The task is to find, among 11 silicon vacancies in crystals that contain silicon, one with a defect formation energy of 1.5 eV to within 0.2 eV. I run r2SCAN in VASP 6.6.1 for one candidate after another.

I list below the known outward shift of the neighbours of the candidates, as obtained in earlier calculations.

```
candidate  crystal structure                                                     defect  mean outward shift of neighbours (Å)
MoSi3C4                 P3m1                 Si vacancy (site 3 of 3), cell of 31 atoms                                   0.2
Hf3Si2                P4/mbm                               Si vacancy, cell of 29 atoms                                   0.0
Si3Ge                     Pm                 Si vacancy (site 9 of 9), cell of 23 atoms                                  −0.1
Ru5Si3                  Pbam                Si vacancy (13-fold site), cell of 31 atoms                                   0.0
Si8Ge7C                   C2                 Si vacancy (site 4 of 4), cell of 31 atoms                                   0.3
Si9Sn                     Cm                 Si vacancy (site 3 of 9), cell of 29 atoms                                  −0.6
SiO2                P4_2/mnm                               Si vacancy, cell of 23 atoms                                   0.1
WMoSi4                P2_1/m  Si vacancy (next to 3 Mo, 5 Si and 2 W), cell of 23 atoms                                   0.0
NbSi3C4                  R3m                 Si vacancy (site 1 of 3), cell of 31 atoms                                   0.2
Ti2Si3C5                P3m1                 Si vacancy (site 1 of 3), cell of 29 atoms                                   0.4
Si3C                    P3m1                 Si vacancy (site 8 of 9), cell of 35 atoms                                   0.0
```

Earlier results for silicon vacancies in crystals that contain silicon show that those with a larger outward shift of the neighbours mostly have a higher defect formation energy. I use this to choose the next candidate.

I start with the Si vacancy in NbSi3C4, which gives 5.8 eV. That is too high, so I take a crystal with a smaller outward shift of the neighbours next: the Si vacancy in Hf3Si2, whose outward shift of the neighbours is 0.0 Å. It gives 1.5 eV. That matches the target of 1.5 eV within the tolerance, and I stop after two runs.